## Search over strain along [001] under uniaxial stress for the target volume per atom of Ta2O5 (Cmmm)

At which strain along [001] under uniaxial stress does the volume per atom of Ta2O5 (Cmmm) come to 13.81 Å³, within 0.03 Å³? Calculations with PBE in Quantum ESPRESSO 7.5 answer this. The accessible settings are limited to -1.5, 0, +1.5 and +3 %.

Starting at +3 %, the calculation gives 14.38 Å³. Status: too high. Because stretching a crystal usually gives it more volume, the search moves to 0 %, which yields 14.02 Å³. By a linear estimate, the target lies at about −1.7 %. Running at the nearest available setting, −1.5 %, gives 13.83 Å³. This satisfies the tolerance, so no further runs are needed. Total: three runs.

The table below lists every run described above, in order of execution.

\begin{tabular}{lr}
\hline
strain (\%) & volume per atom (Å³) \\
\hline
3 & 14.38 \\
0 & 14.02 \\
-1.5 & 13.83 \\
\hline
\end{tabular}